Volume per atom of CoNi2Si6 (Immm) as a function of strain along [010] under uniaxial stress: locating a target value

For CoNi2Si6 (Immm), the strain along [010] under uniaxial stress is sought at which the volume per atom equals 12.68 Å³ within 0.01 Å³. The search uses PBEsol as implemented in the unnamed code. Calculations can be run only at the following settings: -2, -1, 0, +1 and +2 %.

The search begins at 0 %, where the value is 12.72 Å³.

The value so far is too high. Since stretching a crystal usually gives it more volume, the next setting lies on the side this indicates, and −1 % gives 12.68 Å³.

With this the target of 12.68 Å³ is met to within tolerance, and no further runs are needed.